This page tracks a search among 11 crystals of three elements. The goal is a maximum zone-centre phonon frequency without LO shift of 137 cm⁻¹, give or take 20 cm⁻¹. Candidates are calculated one by one with SevenNet-l3i5+D3(BJ) in SevenNet 0.13.0.

Earlier calculations cover the bulk modulus of each candidate. The values are collected in this table.

| candidate | structure | bulk modulus (GPa) |
|---|---|---|
| MgHgS2 | P3m1 | 54.35 |
| GaAlP2 | P3m1 | 87.41 |
| Ga6TeSe5 | Cm | 28.36 |
| Ti2Si3C5 | R3m | 163.37 |
| SrZn3O4 | R-3m | 140.61 |
| Ga4Se3S | Pm | 33.96 |
| LiTaO3 | R3c | 128.08 |
| TiSiC2 | P6_3mc | 165.50 |
| ZrHf2S6 | C2/m | 44.53 |
| Sn2I3Br | P3m1 | 13.32 |
| NaLi7O4 | Cm | 70.50 |

We pick candidates using earlier results for crystals of three elements. In that group, bulk moduli and maximum zone-centre phonon frequencies without LO shift mostly rise together.

1. First up is Ga4Se3S, with a maximum zone-centre phonon frequency without LO shift of 299 cm⁻¹.
2. This is too high. So we pick a crystal with a lower bulk modulus: Sn2I3Br, at 13.32 GPa. It gives 145 cm⁻¹.

This crystal meets the target of 137 cm⁻¹ within the tolerance. We stop here, after two runs.